This memo reports a search among 11 crystals of space group P4/mmm that contain platinum for one with an elastic constant C12 of 156.85 GPa, to within 8.00 GPa. Candidates are calculated one after another with PBEsol using VASP 6.6.1.

Earlier calculations give the formation energy for every candidate, as listed below.

| candidate | formation energy (eV/atom) |
|---|---|
| NiPt | -0.09 |
| PdPt | -0.03 |
| FeNiPt2 | -0.19 |
| K2PtCl4 | -1.38 |
| K2PtBr4 | -1.23 |
| K2PtI4 | -1.05 |
| NiPtRu2 | 0.13 |
| FePt2Mo | -0.28 |
| FeCo2Pt3 | -0.11 |
| Pt2WMo | -0.24 |
| Al2CoPt | -0.78 |

Within crystals of space group P4/mmm that contain platinum, the formation energy and the elastic constant C12 have tended to rise together: those with a higher formation energy mostly have a higher elastic constant C12. This informs the choice.

The first candidate is PdPt, and its elastic constant C12 comes out as 166.48 GPa. Too high. Moving to a lower formation energy, the next candidate is NiPt (-0.09 eV/atom), which gives 159.26 GPa. The crystal meets the requirement, so no further candidates are checked. Total: two runs.